# Finding the biaxial strain in its plane at which HgSnTeSe (single layer) reaches the wanted film height

Using PET-OMat-S in UPET, we search for the biaxial strain in its plane at which the film height of HgSnTeSe (single layer) equals 5.147 Å within 0.010 Å. The available settings are limited to 0, +0.75, +1.5 and +2.25 %.

The first run, at 0 %, gives 5.167 Å. Since the first run, at an extreme setting, came out too high, settings on only one side are left. Next: +1.5 %, giving 5.070 Å. The target lies between the results at 0 % and +1.5 %, so the next run is at +0.75 %, between them. It gives 5.118 Å. The search ends without a match. Between the neighbouring settings 0 % and +0.75 % the result crosses 5.147 Å, but neither falls within tolerance. 0 % comes closest, with 5.167 Å, and a straight line between the two gives about +0.31 %.